Our question: at what pressure does the maximum zone-centre phonon frequency without LO shift of TiSiC2 (P3m1) reach 848.45 cm⁻¹, within 3.00 cm⁻¹? We answer it with PBE calculations in VASP. The available settings are 0, 3, 6, 9 and 12 GPa. No values in between can be computed here.

The first run is at 0 GPa. It gives 790.11 cm⁻¹. The first run sat at the edge of the available settings. Its result was too low, so every remaining candidate lies on one side. We try 6 GPa and get 820.09 cm⁻¹. A linear estimate from the last two runs puts the target near 11.7 GPa. We take the closest setting we have, 12 GPa. The result is 848.14 cm⁻¹. The search ends here. 848.14 cm⁻¹ at 12 GPa meets the target of 848.45 cm⁻¹.